The band gap across crystals that contain gallium and the search for a target value

The task is to find, among 10 crystals that contain gallium, a crystal whose band gap is 0.4 eV, within 0.1 eV. Each candidate is calculated in turn with LDA as implemented in Quantum ESPRESSO 7.5. The crystal structures had been relaxed with PBEsol before these calculations.

For all candidates, the mean atomic mass is known in advance, as given in the following table.

```
candidate      structure  mean atomic mass (u)
Al2GaN3            P-3m1                  27.6
MnGa2SiO6          P-6m2                  31.8
Al2GaInN4          P-42m                  36.8
Al2GaB3N6           P31m                  20.0
ScAl4Ga2InO12         P1                  30.0
Ga4InSb3As2          R3m                  90.9
YScGaN3             Imm2                  40.9
YGaN2              P-4m2                  46.7
ScGaInN3            P3m1                  45.3
GaIn3As2N2            Pm                  74.0
```

Among crystals that contain gallium, a higher mean atomic mass has mostly gone together with a smaller band gap in earlier results, and the choice of candidates is guided by this. Starting with Ga4InSb3As2, we obtain a band gap of 0.0 eV. Because this is too low, the search moves to GaIn3As2N2, a crystal with a lower mean atomic mass of 74.0 u. Its result is 0.0 eV. With the result below the target, we continue with YGaN2, whose mean atomic mass is lower at 46.7 u. It gives 0.4 eV. No further crystals need to be examined, since this one meets the target within the tolerance.